Among 9 films that contain lanthanum, we seek one with an ionisation energy of 4.744 eV to within 0.100 eV, calculating the ionisation energy with HSE06 in the unnamed plane-wave code for one candidate at a time. Previously computed values of the band gap are collected for all candidates in the following table.

\begin{tabular}{lrrr}
\hline
candidate & crystal structure & film & band gap (eV) \\
\hline
La2MgHfO6(11-20) & R-3 & 8.6 Å & 5.0 \\
LaZnPO(100) & P4/nmm & 10.0 Å & 1.7 \\
La2MgMnO6(11-20) & R-3 & 11.0 Å & 3.2 \\
LaAs2(001) & P2\_1/c & 10.2 Å & 0.7 \\
La2SeNF(110) & C2/m & 11.4 Å & 3.0 \\
LaBiO4(001) & C2/c & 4.1 Å & 2.6 \\
LaTaO4(110) & Cmc2\_1 & 7.6 Å & 5.4 \\
LaNbO4(101) & I4\_1/a & 14.6 Å & 5.4 \\
LaBiTeO2(100) & I4mm & 4.0 Å & 2.3 \\
\hline
\end{tabular}

For films that contain lanthanum, earlier data suggest that the ionisation energy is mostly higher where the band gap is larger, which is used to direct the search. For the first candidate, LaBiO4(001), the calculated ionisation energy is 6.769 eV. The result is above the target, so LaAs2(001), with a smaller band gap of 0.7 eV, is calculated next and gives 3.790 eV. A straight line through the last two results places the target at a band gap of about 1.3 eV. Of the remaining candidates, LaZnPO(100) (1.7 eV) comes closest and gives 4.170 eV. Since the result lies below the target, the next candidate should have a larger band gap. The choice is LaBiTeO2(100) (2.3 eV), giving 4.781 eV. This crystal therefore meets the criterion of 4.744 eV, and the search concludes after four runs.